Strain along a shortest lattice vector under uniaxial stress as a control on the band gap of WMoS4 (single layer)

We ask at which strain along a shortest lattice vector under uniaxial stress the band gap of WMoS4 (single layer) reaches 1.844 eV, within 0.002 eV, and answer with PBEsol calculations in VASP. The answer has to come from a fixed set of settings, because runs are possible only at -2, -1, 0, +1 and +2 %.

Our first setting is +1 %. It gives 1.781 eV. That is too low, and one run does not show which way to go, so we try -1 %. It gives 1.839 eV. That brings us closer without reaching the target. We go further, to -2 %, which gives 1.843 eV. The result matches 1.844 eV within the tolerance, which ends the search.